# Finding the pressure that gives Cd4SeS3 (Cm) a chosen minimum direct gap

This example asks at which pressure the minimum direct gap of Cd4SeS3 (Cm) equals 1.97 eV, to within 0.01 eV. We answer it by calculations in GPAW with HSE06@PBE. The crystal structures were relaxed beforehand with PBE, a different method from the one used for these values. Calculations are available only at the following settings: 0, 2, 4 and 6 GPa.

Our starting point is 0 GPa, which gives 1.72 eV. Since the first run already sat at one end of the range of settings and its value was too low, the remaining candidates all lie on one side of it. Of these, 2 GPa comes next, and it gives 1.81 eV.

From a straight line through the two most recent results, the target lies at about 5.6 GPa. So the next run is at 6 GPa, the nearest available setting. It gives 1.97 eV. This lies close enough to the target, and we stop here.